We want to find, among 13 films with (100) faces, one whose net spin moment per atom is 0.350 μB to within 0.070 μB. Each candidate is calculated in turn with r2SCAN in the unnamed code. These calculations start from structures that had already been relaxed with PBE.

For each candidate, the density of states near the Fermi level is known from earlier work, and the table below summarises it.

```
candidate            crystal structure                     film  DOS within 0.2 eV of the Fermi level (states/eV per atom)
NbMnGe4(100)                         –   8 Å, Ge at the surface                                                        0.6
V2SO3(100)                           –    9 Å, S at the surface                                                        0.3
FeCo5Ru(100)                         –   8 Å, Ru at the surface                                                        0.8
TiNbO4(100)                    P-42_1m                    4.8 Å                                                        0.3
Ni2CuPt(100)                         –   9 Å, Cu at the surface                                                        0.8
Co3PdIr3Si3Ge2(100)                  –  14 Å, Pd at the surface                                                        0.3
Co2Cu(100)                      I4/mmm                    6.4 Å                                                        0.7
VW2MoSi8(100)                        –    9 Å, V at the surface                                                        0.4
MnFeCo5(100)                         –   8 Å, Mn at the surface                                                        0.7
Fe7Co2C3(100)                        –   8 Å, Co at the surface                                                        0.6
LiLaVO4(100)                    P4/nmm                    5.7 Å                                                        0.2
Fe7Os2C3(100)                        –   8 Å, Os at the surface                                                        0.7
V2SeO3(100)                          –   9 Å, Se at the surface                                                        0.3
```

To pick candidates, we rely on what earlier results for films with (100) faces show: those with a higher density of states near the Fermi level mostly also have a larger net spin moment per atom.

Starting with FeCo5Ru(100), the net spin moment per atom is 2.037 μB. Because the result is too high, we choose V2SO3(100) next, whose density of states near the Fermi level of 0.3 states/eV per atom is lower. Its value is 0.336 μB. With this result the search is complete, as this crystal is the one we set out to find.